Runs with PBEsol in the unnamed code are used to locate the share of Si replaced by Ge at which the mean nearest-neighbour distance of ZrSi2 (Cmcm) equals 2.5668 Å, within 0.0040 Å. Only the following settings are open for runs: 0, 12.5, 62.5, 87.5 and 100 %.

Run 1, at 12.5 %, gives 2.5763 Å. Above target. To find the direction, a second run at 0 %: 2.5651 Å. That meets the target 2.5668 Å within tolerance. Search stopped after two runs. Exactly 2.5668 Å would lie at about 1.9 %, interpolated from the runs.